## Finding the biaxial strain in the (001) plane that gives Pt2Si (I4/mmm) a target in-plane stress

For Pt2Si (I4/mmm) we ask which biaxial strain in the (001) plane gives an in-plane stress of -3.264 GPa within 0.300 GPa. The answer comes from a series of PBE calculations carried out in CP2K. The available settings are -1, -0.5, +0.5 and +1 %, and no others can be used for a run.

We start at +1 % and obtain 2.581 GPa. So far the result is too high. We know that more stretching needs more tensile stress, and this tells us which side to move to. The next setting is -0.5 %, and it gives -1.542 GPa. From the last two runs, a straight line suggests -1.13 %. We take the nearest available setting, -1 %, and obtain -3.276 GPa. With this, we are within the tolerance of the target, and no further runs are needed.